This search looks among 10 films with (010) faces that contain oxygen for an electron affinity of 4.4 eV within 0.1 eV. Candidates are taken one by one, and each is calculated with PBE in Quantum ESPRESSO.

From earlier calculations we already know the mean nearest-neighbour distance of every candidate, as the following table shows.

<table>
<tr><th>candidate</th><th>crystal structure</th><th>film</th><th>mean nearest-neighbour distance (Å)</th></tr>
<tr><td>TiSiO4(010)</td><td>Cmmm</td><td>12.7 Å</td><td>1.8164</td></tr>
<tr><td>TiO2(010)</td><td>Pnma</td><td>5.7 Å</td><td>1.8189</td></tr>
<tr><td>Sr2HfO4(010)</td><td>Pbam</td><td>10.3 Å</td><td>2.1872</td></tr>
<tr><td>PbSO3(010)</td><td>P2_1/m</td><td>10.8 Å</td><td>1.7392</td></tr>
<tr><td>Y2ScNbO7(010)</td><td>Cm</td><td>14.4 Å</td><td>1.9652</td></tr>
<tr><td>SiGeO4(010)</td><td>Pc</td><td>14.3 Å</td><td>1.6546</td></tr>
<tr><td>Li2TaNbO6(010)</td><td>Amm2</td><td>6.6 Å</td><td>1.8778</td></tr>
<tr><td>TaNbO5(010)</td><td>Cm</td><td>9.6 Å</td><td>1.8815</td></tr>
<tr><td>TiSnO4(010)</td><td>Cmmm</td><td>6.7 Å</td><td>1.9620</td></tr>
<tr><td>Zr2TiO6(010)</td><td>–</td><td>8 Å, Ti at the surface</td><td>1.9580</td></tr>
</table>

The choice is guided by earlier results for films with (010) faces that contain oxygen, in which a larger mean nearest-neighbour distance mostly goes with a smaller electron affinity.

We start with Li2TaNbO6(010), which gives 3.8 eV. The result lies below the target, so we pick TiO2(010), whose mean nearest-neighbour distance of 1.8189 Å is smaller. Its result is 4.4 eV. This matches the target of 4.4 eV within the tolerance, so this crystal is the one we were looking for, found after two runs.